We want to know at which pressure the density of Ta (bcc) comes to 17.38 g/cm³, give or take 0.05 g/cm³. The calculations were done with PBEsol in Quantum ESPRESSO. I should say that runs are possible at 0, 4, 8 and 12 GPa and at nothing in between.

Starting at 0 GPa, the result was 17.07 g/cm³.

Up to now the value is too low. It is known that pressure raises the density. Following that, the search moves on to 4 GPa, where the result is 17.38 g/cm³. That meets the target within the tolerance, so there was no need to go further. In all, the search used two runs.